At which biaxial strain in the (001) plane does the band gap of Bi2S3 (Pnma) reach 1.250 eV, to within 0.007 eV? Calculations with PBE+D3(BJ) in Quantum ESPRESSO can answer that. The search is confined to -2.4, -1.2, 0, +1.2 and +2.4 %, as these are the only settings at which runs can be made.

To begin with, a calculation at 0 % yields 1.214 eV.
That is too low, and one run does not show which way to go, so a second run is made at +1.2 %. It gives 1.252 eV.
Close enough: the search is complete.